## Search among crystals of space group Amm2 for a target formation energy

The aim is to find, among 16 crystals of space group Amm2, a crystal whose formation energy is -2.11 eV/atom within 0.09 eV/atom. Each candidate is calculated in turn with LDA in SIESTA. Earlier calculations provide the mean nearest-neighbour distance for every candidate. The following table collects these values.

```
candidate      mean nearest-neighbour distance (Å)
Na5LiS6                                      2.471
W2MoSiC2                                     2.231
Zr2AlIn2CdNi4                                2.537
HgSn3Te3Se                                   2.883
Ca4Mg7Zn                                     3.078
Zr3TiO8                                      2.009
Zn2Cd2TeSeS2                                 2.432
Hf3CoRu2B3                                   2.326
KTiSn2O6                                     1.994
SnPbSbCl                                     2.984
Ge7C                                         2.240
In2W2GeP                                     2.577
MgZnGe4O10                                   1.871
WMoSi2Ge2                                    2.614
MgSb2                                        3.001
Zn4Te2SeS                                    2.406
```

We rely on a trend found in earlier results for crystals of space group Amm2. A larger mean nearest-neighbour distance there mostly comes with a higher formation energy. This trend informs which candidate to try.

1. The first candidate is Zr2AlIn2CdNi4, with a formation energy of -0.30 eV/atom.
2. The value lies above the target. The next choice is MgZnGe4O10, with a smaller mean nearest-neighbour distance of 1.871 Å. It gives -2.09 eV/atom.

This crystal meets the target within the tolerance. The search is complete.